**Screening crystals of space group R-3m by volume per atom**

For 11 crystals of space group R-3m, a volume per atom of 22.424 Å³ is sought, within 0.900 Å³. One candidate at a time is calculated, using SevenNet-l3i5+D3(BJ) in SevenNet 0.13.0.

The mean atomic mass of each candidate is available beforehand. It is shown here.

| candidate | mean atomic mass (u) |
|---|---|
| Sr2NF | 52.1 |
| HfGe5N8 | 46.7 |
| Sb2Te2Se | 115.5 |
| Sc4GaN5 | 32.0 |
| CsK3Cl4 | 49.0 |
| Bi2TeI | 168.1 |
| Cd2I3Cl | 106.8 |
| MgZnO2 | 30.4 |
| ScAuO2 | 68.5 |
| AgBiO2 | 87.2 |
| Bi8Te9 | 165.9 |

Among crystals of space group R-3m, a higher mean atomic mass has mostly been found together with a larger volume per atom. The choice of candidates is guided by this.

The first choice is Sc4GaN5, with a result of 10.885 Å³.

The result is too low. A higher mean atomic mass is therefore sought. Cd2I3Cl is chosen (106.8 u), and it gives 33.600 Å³.

By a linear estimate, a mean atomic mass of about 70.0 u is needed. The closest remaining candidate is ScAuO2 (68.5 u). The result is 13.895 Å³.

From a straight line through the last two results, about 85.1 u is expected for the mean atomic mass. AgBiO2 is nearest among those left, with 87.2 u. It gives 18.497 Å³.

The search ends without a match. From the results so far and the search rule, the wanted crystal should have a mean atomic mass between 87.2 u and 106.8 u. No untried candidate falls in this range. The closest result was obtained for AgBiO2, at 18.497 Å³.